# Adjusting biaxial strain in the (001) plane to reach a specified density in SnO (Pmn2_1)

Which biaxial strain in the (001) plane gives SnO (Pmn2_1) a density of 5.920 g/cm³, to within 0.005 g/cm³? This is determined by calculations with r2SCAN+rVV10 in the unnamed plane-wave code. Calculations are limited to -2, -1, 0, +1 and +2 %.

Run 1, at 0 %: 5.880 g/cm³. Stretching a crystal usually lowers its density. With the value too low, -2 % is the next setting, and it yields 5.919 g/cm³. The target of 5.920 g/cm³ is reached at -2 %, with 5.919 g/cm³, after two runs.